For TaMo2B6 (P6/mmm), the shear strain between [11-20] and [1-100] giving a mean nearest-neighbour distance of 1.9548 Å, to within 0.0020 Å, was sought through a series of calculations with PBEsol in GPAW. At no setting other than 0, +1.5, +3 and +4.5 % was a run possible.

Starting at 0 %, the calculation returned 1.9750 Å. The value from the first run was too high, and that run had already used a setting at the limit of the range. This left settings on one side only. The run with +1.5 % gave 1.9645 Å. A straight line through the last two runs reached the target at about +2.9 %. The nearest available setting, +3 %, gave 1.9545 Å. This was within the tolerance, and the search ended.